The goal is a minimum direct gap of 0.716 eV for W4Te3Se5 (P3m1), within 0.007 eV. We vary the strain along [1-100] under uniaxial stress and calculate with PBE+D3(BJ) in GPAW 26.7.0. Calculations are available only at -2.25, -1.5, -0.75 and 0 %.

The search begins at 0 %, with a result of 0.583 eV. The search began at an end of the available settings. That result falls short of the target. The next candidate is -0.75 %, on the only side left. It yields 0.627 eV. A linear estimate from the last two runs gives about -2.27 %. We run at -2.25 %, the closest setting, and obtain 0.714 eV. The tolerance is met, and the search ends here.